Status of the search among crystals that contain erbium for a wanted elastic constant C11

The question is which of 10 crystals that contain erbium has an elastic constant C11 of 61.42 GPa, within 9.00 GPa. I answer it by calculating the candidates one after another with SevenNet-0 in SevenNet 0.13.0.

I start from earlier calculations, which give the volume per atom for every candidate:

```
candidate     structure  volume per atom (Å³)
ErHgSn     half-Heusler                27.162
LiErAg2          P4/mmm                21.002
ErAgSn     half-Heusler                25.347
ErVC2              R-3m                11.787
ErTaC2             R-3m                13.104
LaErAsP             R3m                25.678
ErMn2AlAs          I4mm                16.516
ErMnCoSi2         I-4m2                15.009
ErNbInC          P6_3mc                18.341
ErTaS2O2           R-3m                15.881
```

For crystals that contain erbium, the elastic constant C11 is mostly lower where the volume per atom is larger, according to earlier results. This guided my choice.

1. The first candidate is LaErAsP, with an elastic constant C11 of 118.25 GPa.
2. Above target, so the next candidate is ErHgSn, with a larger volume per atom of 27.162 Å³. It gives 66.16 GPa.

This crystal is the one that matches the target of 61.42 GPa, so the search is complete.